Among 8 crystals that contain hafnium, we look for a minimum direct gap of 3.8 eV, within 0.1 eV, and run PW91 in SIESTA on one candidate at a time.

From earlier calculations, the formation energy of each candidate is known:

```
candidate,structure,formation energy (eV/atom)
HfSnO4,P2_1/c,-2.51
Sr2ZrHfO6,I4/m,-3.48
KLaHf2O6,P4/mmm,-3.37
LiScHf2O6,Pmm2,-3.20
LiHf2AlO6,Pmm2,-2.95
SrCaHf2O6,P4/mmm,-3.44
HfTiO4,Pc,-3.39
HfTi2Pb3O9,Pmm2,-2.50
```

Among crystals that contain hafnium, a higher formation energy mostly goes with a smaller minimum direct gap, according to earlier results. The search uses this to pick the next candidate.

For KLaHf2O6, the first candidate, we obtain a minimum direct gap of 3.6 eV. Too low. The next candidate, Sr2ZrHfO6, has a lower formation energy (-3.48 eV/atom) and yields 3.8 eV. This crystal is the one the search looks for, so it ends here.